The question is which share of Te replaced by Se brings the density of TaVTe8 (P422) to 6.83 g/cm³, within 0.03 g/cm³. Runs with PET-OMat-S in UPET are used to find it. Only the settings 0, 37.5, 50, 87.5 and 100 % are accessible in the calculations.

The initial setting is 37.5 %. It gives 6.93 g/cm³. The value exceeds the target. A second setting, 0 %, is tried to see how the result responds. It gives 7.08 g/cm³.

A straight line through the last two runs reaches the target at about 62 %. The nearest available setting is 50 %, which gives 6.85 g/cm³. The target was 6.83 g/cm³, and this result lies within the tolerance. The search therefore ends.